## A target shear modulus among crystals of the CsCl type

The task is to find, among 8 crystals of the CsCl type, a crystal with a shear modulus of 18.5 GPa, to within 4.0 GPa. Each candidate is calculated separately with PET-MAD-S 1.6 in UPET. We start from values found in earlier calculations. The following table gives the mean nearest-neighbour distance for each candidate.

```
candidate  mean nearest-neighbour distance (Å)
LuAu                                     3.025
AlCo                                     2.443
AlIr                                     2.596
TiZn                                     2.710
LiPb                                     3.070
NbW                                      2.808
AlRh                                     2.581
BeAu                                     2.568
```

Earlier results for crystals of the CsCl type show that those with a larger mean nearest-neighbour distance mostly have a lower shear modulus. We use this to guide the choice.

The first candidate is AlRh, which gives 107.7 GPa.

That is too high, so next we pick a crystal with a larger mean nearest-neighbour distance: LuAu, at 3.025 Å. It gives 30.7 GPa.

We are above the target, so the next crystal should have a larger mean nearest-neighbour distance. LiPb fits, with 3.070 Å, and gives 10.2 GPa.

The search ends here without a match. Judging by the results so far and the rule that guided the search, the wanted crystal should have a mean nearest-neighbour distance between 3.025 Å and 3.070 Å. None of the untried candidates falls in that range. The closest result came from LiPb, at 10.2 GPa.